# Reaching a target volume per atom in Nb5N6 (P6_3/mcm) by varying the biaxial strain in the (10-10) plane

The task is to find the biaxial strain in the (10-10) plane that brings the volume per atom of Nb5N6 (P6_3/mcm) to 10.92 Å³, within 0.01 Å³. Each run is a PET-MAD-S 1.6 calculation in UPET 0.3.1. Runs are available only at -1.5, -1, -0.5 and 0 %.

The starting point is 0 %. There the value is 11.14 Å³. So far the value is too high. We know that stretching a crystal usually gives it more volume. The search therefore moves to −0.5 %. The result is 11.07 Å³. Fitting a straight line to the last two runs gives about −1.57 %. So the next run is at −1.5 %. It gives 10.92 Å³. That result is close enough to the target of 10.92 Å³. The search stops here.